We are looking among 10 crystals that contain phosphorus for one with a formation energy of -0.1976 eV/atom, give or take 0.0200 eV/atom. Candidates are calculated one by one with PBEsol in VASP. For reference, the known values of mean atomic mass are:

| candidate | structure | mean atomic mass (u) |
|---|---|---|
| MgSnBiP | I2_12_12_1 | 95.7 |
| Be2Pb2As3P | R3m | 86.0 |
| Al3InAsP3 | Amm2 | 45.5 |
| GaInSbP | Pmn2_1 | 84.3 |
| GaInP2 | I-42d | 61.6 |
| Al3Ga3Sb2As3P | P31m | 65.8 |
| CdSnPN | P3m1 | 69.0 |
| In4BiP3 | I4mm | 95.1 |
| Al5As3P2 | Cm | 42.2 |
| Ga8SbP5N2 | R3m | 53.9 |

For crystals that contain phosphorus, earlier results point to a trend: the mean atomic mass and the formation energy mostly rise together. So a higher mean atomic mass suggests a higher formation energy, and we pick accordingly. For the first candidate, CdSnPN, the formation energy is 0.3180 eV/atom. That is too high, so we move to a crystal with a lower mean atomic mass: Al5As3P2, at 42.2 u. It gives -0.4862 eV/atom. A linear estimate from the last two points lands at about 51.8 u for mean atomic mass. The closest remaining candidate is Ga8SbP5N2 (53.9 u), which gives -0.1921 eV/atom. So this is the one, and the search ends here.